# Search for the number of layers that gives SnSeS (P2/m) a target band gap

The question is at which number of layers the band gap of SnSeS (P2/m) reaches 0.795 eV, within 0.001 eV. Calculations with PBE+D3(BJ) in GPAW answer it. Only the settings 1, 2, 3 and 5 layers are available for runs.

A first run at 5 layers gives 0.759 eV.

Step one took the extreme setting. The value came out too low. This leaves settings on a single side. 2 layers is chosen next. The result is 0.795 eV. This matches the target of 0.795 eV closely enough. The search ends.